We want the pressure that brings the mean nearest-neighbour distance of CsW3O9 (P6/mmm) to 2.0395 Å. A deviation of up to 0.0020 Å is accepted. The runs use PET-OMat-S, in UPET 0.3.1. Calculations can be run at 0, 2.5, 5, 7.5 and 10 GPa, and at no other setting.

To begin, we take 0 GPa. This yields 2.0581 Å. The result so far is too high. Physics gives a guide here: pressure usually brings the atoms closer together. Following it, we choose 2.5 GPa and obtain 2.0489 Å. Fit a straight line to the last two points. It meets the target at about 5.1 GPa. So the next run is at 5 GPa, the nearest setting, and gives 2.0402 Å. This meets the target of 2.0395 Å. We stop here.

Here are all the runs from this section, listed in the order they were made.

| pressure (GPa) | mean nearest-neighbour distance (Å) |
|---|---|
| 0 | 2.0581 |
| 2.5 | 2.0489 |
| 5 | 2.0402 |